## Selecting from crystals that contain chlorine by minimum direct gap

With HSE06@PBE in GPAW 26.7.0, the minimum direct gap of 9 crystals that contain chlorine is calculated in turn to find one within 0.100 eV of 6.065 eV. Before these calculations, all structures had been relaxed with PBEsol.

The table lists the known mean atomic mass of every candidate.

| candidate | structure | mean atomic mass (u) |
|---|---|---|
| KCl | CsCl type | 37.3 |
| ZnCl2 | Pnnm | 45.4 |
| Na5Br2Cl3 | C2/m | 38.1 |
| Cs2Ca2BrCl5 | Cmmm | 60.3 |
| Na4BrCl3 | Pm-3m | 34.8 |
| Cs2SnPbCl6 | P4/mmm | 80.4 |
| CsKCl2 | R-3m | 60.7 |
| LiCl | wurtzite | 21.2 |
| Zn3As2S2Cl8 | C2/m | 46.2 |

Earlier results for crystals that contain chlorine show that those with a higher mean atomic mass mostly have lower values of minimum direct gap. This guides the choice.

First comes Zn3As2S2Cl8, which gives 3.542 eV. That is too low, so a crystal with a lower mean atomic mass comes next: LiCl, with 21.2 u. It gives 7.296 eV. The last two results, joined by a straight line, suggest a mean atomic mass of about 29.4 u. Among the rest, Na4BrCl3 (34.8 u) is nearest. It gives 6.132 eV. This is the crystal that was looked for, and the search ends.